### Searching crystals that contain titanium for a target density of states near the Fermi level

The aim is to find, among 17 crystals that contain titanium, one whose density of states near the Fermi level is 0.38 states/eV per atom to within 0.03 states/eV per atom. Each candidate is calculated in turn with PBEsol, using Quantum ESPRESSO.

For each candidate, the volume per atom from earlier calculations is as follows.

```
candidate,volume per atom (Å³)
TiTaW2 (P4mm),16.126
Ti3Cu4 (I4/mmm),13.433
TiInRh2 (Heusler),15.242
TiMoC2 (R-3m),9.946
TiNiSi2 (Pmn2_1),12.683
TiVO4 (Cmmm),10.030
TiTa (Pmm2),17.143
TiTa2NbC4 (Cmmm),10.706
Ti2CuPt (P4mm),14.642
Ti2MnCoSb2 (R3m),17.135
ZrTi2CN2 (I4mm),10.477
TiTaN2O (Fmmm),11.291
ScTi6Nb (P-6m2),17.496
HfTi3Si4 (Pmmm),14.862
HfTiN2 (C2/m),10.448
Ti2NiMo (Heusler),14.042
TiNbN2 (I4_1/amd),9.926
```

Earlier results for crystals that contain titanium show that those with a larger volume per atom mostly have a higher density of states near the Fermi level, which helps choose where to look next.

1. Our first calculation is for Ti2CuPt and gives 0.65 states/eV per atom.
2. The result is too high, so the next volume per atom should be smaller. TiNiSi2 has 12.683 Å³. It gives 0.37 states/eV per atom.

So this is the one, and no further candidates need checking.